This search looks for the biaxial strain in the (10-10) plane that brings the mean nearest-neighbour distance of SiC (P6_3mc) to 1.863 Å. A deviation of up to 0.001 Å is accepted. All runs use Tersoff in LAMMPS. Runs were possible only at the settings -0.5, 0, +0.5 and +1 %.

The starting point is 0 %. It gives 1.871 Å.

The value obtained so far is too high. Since stretching a crystal usually moves its atoms apart, the search moves to -0.5 %. This run gives 1.863 Å.

This value meets the target of 1.863 Å within the tolerance. The search is complete.